## Finding the share of Mg replaced by Al that gives Mg (hcp) a target volume per atom

At what share of Mg replaced by Al does Mg (hcp) reach a volume per atom of 21.721 Å³, to within 0.400 Å³? Calculations with CHGNet 0.3.0 in the chgnet package can settle this. Only the following settings are available for the runs: 0, 25, 50, 75 and 100 %.

The run at 75 % is the starting point, and it yields 17.802 Å³. Too low, but a single run doesn't show the trend. A second run at 100 % gives 16.620 Å³. Since the value got further from the target, the next run goes the opposite way, to 25 %. It gives 20.817 Å³. A linear estimate from the last two runs says about 9 %. So the next run is at 0 %, the nearest available, giving 22.846 Å³. Between 0 % and 25 % the result passes through 21.721 Å³, yet both land outside the tolerance. There is no setting in between to try. Of the two, 25 % comes closer, giving 20.817 Å³. Interpolating linearly, the target would be reached at roughly 14 %.